Among 8 crystals of two elements, the aim is to find one with a minimum direct gap of 2.229 eV, within 0.040 eV. The minimum direct gap is calculated with PBE+D3(BJ) in Quantum ESPRESSO, one candidate at a time. The crystal structures were relaxed beforehand with LDA. The mean atomic mass of each candidate needs no new calculation. It is given in the table below.

\begin{tabular}{lrr}
\hline
candidate & structure & mean atomic mass (u) \\
\hline
BP & wurtzite & 20.89 \\
SnS2 & I-42d & 60.94 \\
ZnS & P6\_3mc & 48.72 \\
GeS2 & I-42d & 45.58 \\
SrSe & rock salt & 83.30 \\
CdS & P6\_3mc & 72.23 \\
SnO2 & I4\_1/amd & 50.24 \\
MgO & rock salt & 20.15 \\
\hline
\end{tabular}

Earlier results for crystals of two elements show that the mean atomic mass and the minimum direct gap mostly move in opposite directions. This trend guides the choice of candidates.

The search starts with SnS2, which gives 1.646 eV. The value falls short of the target, so the search moves to a lower mean atomic mass. The next candidate, SnO2, has 50.24 u. It yields 2.209 eV. With this result the sought crystal is found. The search is complete.